### A search of crystals of space group Pn-3m for a specified density

Among 10 crystals of space group Pn-3m, we look for a density of 5.89 g/cm³, within 0.10 g/cm³, by computing one candidate at a time with PBE in VASP 6.6.1. The table below lists the mean atomic mass, which we know in advance for all candidates.

```
candidate  mean atomic mass (u)
B2Te                      49.74
Al3As2                    46.16
C2N                       12.68
Cd2Se3                    92.35
B3P2                      18.88
Ti2Sn                     71.48
Pb2Se                    164.46
SiO2                      20.03
B3C2                      11.29
GaC2                      31.25
```

Earlier results for crystals of space group Pn-3m show that those with a higher mean atomic mass mostly have a higher density, and this guides the choice of candidates. Our first calculation, for B3P2, gives 2.97 g/cm³. This is too low, so we turn to a crystal with a higher mean atomic mass: Pb2Se, with a mean atomic mass of 164.46 u, gives 5.84 g/cm³. This crystal is therefore the one we look for, and the search ends.